The task is to identify, among 15 crystals of space group I-4m2, a crystal whose formation energy equals -2.77 eV/atom within 0.10 eV/atom. Calculations are performed with PBEsol in VASP 6.6.1 for one candidate at a time.

The following table lists the mean nearest-neighbour distance of each candidate, as known from earlier calculations.

```
candidate   mean nearest-neighbour distance (Å)
AlGa2PN2                                   2.02
AlIn2Sb3                                   2.75
Al2InAs3                                   2.49
CaNiAgP2                                   2.47
AlIn2SbP2                                  2.53
Zr2HfNbN4                                  2.24
Al2AgAsSe2                                 2.46
MgZn2Te2Se                                 2.58
CoNiCuMo                                   2.50
YTaSiGeO8                                  1.77
HfTiSiSnO8                                 1.82
SnBi2Te4                                   3.10
SiGe9                                      2.44
Y2VPO8                                     1.74
Al5In2P7                                   2.40
```

The choice of candidate follows a trend seen in earlier results for crystals of space group I-4m2: where the mean nearest-neighbour distance is larger, the formation energy is mostly higher as well.

The first candidate is Al5In2P7, for which the formation energy comes out as -0.46 eV/atom.

The result is above the target, so we continue with Y2VPO8, a candidate with a smaller mean nearest-neighbour distance (1.74 Å), and obtain -3.14 eV/atom.

From the last two results on a straight line, the target lies at about 1.83 Å in mean nearest-neighbour distance. The run on HfTiSiSnO8 (1.82 Å) gives -2.67 eV/atom.

Since the value falls inside the tolerance, the search ends here with this crystal as the one sought.